## Determination of the biaxial strain in the (11-20) plane at which CoCu2Pt3 (P3m1) attains a specified volume per atom

Calculations with PBEsol, carried out in VASP 6.6.1, were used to determine the biaxial strain in the (11-20) plane at which the volume per atom of CoCu2Pt3 (P3m1) equals 12.826 Å³ within 0.030 Å³. The search is restricted to the computed settings, namely -4.5, -3, -1.5 and 0 %.

The first run, at 0 %, gives 13.323 Å³. As stretching a crystal usually gives it more volume, and the value obtained so far was too high, the search continued with -3 %. The result was 12.908 Å³. The last step moved in the right direction but not far enough. The next run, at -4.5 %, gives 12.808 Å³. This value lies within the tolerance of the target, and the search stops after three runs.